Search among films with (001) faces for a crystal with a specified electron affinity

To identify a crystal with an electron affinity of 1.9 eV (tolerance 0.1 eV) among 11 films with (001) faces, r2SCAN calculations were run in GPAW 26.7.0 for one candidate at a time.

Earlier calculations had given the band gap of every candidate. These values are collected in the following table.

| candidate | crystal structure | film | band gap (eV) |
|---|---|---|---|
| SrWO4(001) | I4_1/a | 5.9 Å | 4.93 |
| HfSnO4(001) | P2_1/c | 10.7 Å | 3.06 |
| Al4GeO8(001) | C2/m | 15.1 Å | 2.78 |
| MgTiO3(001) | C2/m | 12.7 Å | 3.37 |
| NaH(001) | rock salt | 12.0 Å | 3.83 |
| TiGeO4(001) | P2_1/c | 7.4 Å | 2.31 |
| ZrTiO4(001) | P2_1 | 5.1 Å | 3.00 |
| CdSb(001) | Pbca | 8.5 Å | 1.04 |
| PbF2(001) | Pnma | 3.8 Å | 4.99 |
| AuTeI(001) | P2_1/c | 14.3 Å | 1.13 |
| BaGeO3(001) | P2_12_12_1 | 12.8 Å | 4.12 |

Earlier results for films with (001) faces showed that those with a larger band gap mostly had a smaller electron affinity. This guided the choice of candidates.

The initial candidate, Al4GeO8(001), gave an electron affinity of 4.1 eV. The result was too high, so a crystal with a larger band gap was chosen next: SrWO4(001), with a band gap of 4.93 eV. It gave 2.4 eV. Since the value exceeded the target, the next candidate had a larger band gap. This was PbF2(001) (4.99 eV), which gave 1.9 eV. With this result, the crystal that was looked for had been found.